Screening crystals that contain barium for a target band gap

Among 13 crystals that contain barium, a crystal with a band gap of 1.56 eV, within 0.20 eV, is sought. The candidates are calculated individually with HSE06@PBE in GPAW 26.7.0. The geometries were not optimised in these runs but taken from relaxations performed with PBEsol. The candidates and their mean atomic mass, which is already known, are given below.

| candidate | mean atomic mass (u) |
|---|---|
| BaSrZrHfO6 (Cm) | 59.07 |
| BaSrP4O12 (P2/m) | 30.05 |
| BaCdC2S2N2Cl2 (Pm) | 43.68 |
| BaC2 (C2/m) | 53.78 |
| BaPbS2 (R-3m) | 102.16 |
| Ba4ZrHfPb2O12 (I4/mmm) | 71.27 |
| BaCa2F6 (P-3m1) | 36.83 |
| BaPCl (Cc) | 67.92 |
| Ba3SrCl8 (Pm-3m) | 65.27 |
| Ba3ZrHf2O9 (P4/mmm) | 66.95 |
| BaCdW2O8 (I-4) | 62.12 |
| BaSrZrHfO6 (P4_2/mmc) | 59.07 |
| BaLiSb (P6_3/mmc) | 88.68 |

Earlier results for crystals that contain barium show that those with a higher mean atomic mass mostly have a smaller band gap. This relation guides the choice of the next candidate. The search starts with BaSrP4O12, and the result is 7.03 eV. The last value being too high, Ba4ZrHfPb2O12 follows, with a higher mean atomic mass of 71.27 u. It returns 1.62 eV. Ba4ZrHfPb2O12 meets the target with 1.62 eV, after two runs.